For InAs (zinc blende), we want the share of As replaced by P that gives a density of 4.554 g/cm³ within 0.040 g/cm³. Calculations with PBE in VASP settle this. Runs are possible only at the following settings: 0, 25, 50, 75 and 100 %.

We start at 0 % and obtain 5.313 g/cm³. An extreme setting was used first, and the result was too high. The remaining candidates all lie on one side of it. Next is 50 %, with a result of 4.969 g/cm³. The last step went the right way but not far enough, so we go further, to 75 %. It gives 4.787 g/cm³. We are closer, but not there yet. Going further, to 100 %, gives 4.577 g/cm³. This is within the tolerance, so the search ends here.

The runs described above are listed here in the sequence in which they were done.

```
share replaced (%),density (g/cm³)
0,5.313
50,4.969
75,4.787
100,4.577
```